Which of the crystals of four elements has the wanted band gap: work so far

This search covers 11 crystals of four elements. The aim is a band gap of 2.307 eV, with a tolerance of 0.200 eV, and the band gap is computed with r2SCAN+rVV10 in VASP for one candidate at a time. Before these calculations, the structures had already been relaxed with r2SCAN. Below is the mean atomic mass of each candidate, which is available before any of the new calculations.

| candidate | structure | mean atomic mass (u) |
|---|---|---|
| CdPbSeS | I-4m2 | 107.7 |
| W2MoSi4Ge2 | Fmm2 | 80.1 |
| BaSrZr2O6 | P4/mmm | 50.3 |
| Ba2TaFeO6 | P4/mmm | 60.7 |
| ZnGaInTe4 | I-4 | 108.6 |
| GaIn4B3Sb8 | P3m1 | 96.0 |
| BaCaTa2O6 | P4/mmm | 63.5 |
| Na2PHO4 | P2_1 | 17.7 |
| Ta4WMo3N8 | C2/m | 81.7 |
| Ba2TiPbO6 | P4/mmm | 62.6 |
| CaSn2PbO6 | Pmm2 | 58.1 |

For crystals of four elements, previous results suggest that the mean atomic mass and the band gap tend to move in opposite directions: a higher mean atomic mass mostly means a smaller band gap. The search makes use of this. A first run for Ta4WMo3N8 yields 0.000 eV. Too low. We therefore moved to a lower mean atomic mass and took BaSrZr2O6, with 50.3 u. It yields 3.774 eV. The last two results define a straight line that reaches the target at a mean atomic mass of about 62.5 u. Among those left, Ba2TiPbO6 is closest (62.6 u), and its result is 0.449 eV. A straight line through the last two results puts the target at a mean atomic mass of about 55.7 u. Of the remaining candidates, CaSn2PbO6 (58.1 u) comes nearest, and it gives 2.168 eV. With this value inside the tolerance, the search is complete and this crystal is the answer.